## Finding the biaxial strain in the (001) plane that sets the volume per atom of ZnGa2Se4 (Ama2)

We seek the biaxial strain in the (001) plane that brings the volume per atom of ZnGa2Se4 (Ama2) to 24.193 Å³. The tolerance is 0.020 Å³. Calculations use PET-MAD-S 1.6 in UPET. Calculations are available only at -1, -0.5, 0, +0.5 and +1 %.

The search begins at 0 %, with a result of 24.322 Å³. Because stretching a crystal usually gives it more volume, a result that is too high points to −1 %. That setting gives 24.062 Å³.

The last two runs suggest, by a straight line, about −0.50 %. The closest setting we can use is −0.5 %. It yields 24.183 Å³. The tolerance is met, and the search ends here.

A full list of the runs, in order, is given below.

```
strain (%)	volume per atom (Å³)
0	24.322
-1	24.062
-0.5	24.183
```